Calculations with PBEsol in Quantum ESPRESSO are used to find at which pressure the mean nearest-neighbour distance of K2SiF6 (Fm-3m) equals 1.9306 Å, within 0.0030 Å. Calculations are available only at 0, 3, 6, 9 and 12 GPa.

The first run, at 0 GPa, gives 1.9645 Å.

The value found up to this point is too high. Pressure usually brings the atoms closer together, so the search moves to 3 GPa, where the result is 1.9380 Å.

Going further in the same direction, the next run is at 6 GPa, which gives 1.9206 Å.

The search ends without a match. Between 3 GPa and 6 GPa, two adjacent settings, the result crosses the target of 1.9306 Å, although neither comes within the tolerance. Of the two, 3 GPa comes closest with 1.9380 Å. Interpolating linearly gives a setting of about 4.3 GPa.

The runs are listed here in the order in which they were made.

```
pressure (GPa)	mean nearest-neighbour distance (Å)
0	1.9645
3	1.9380
6	1.9206
```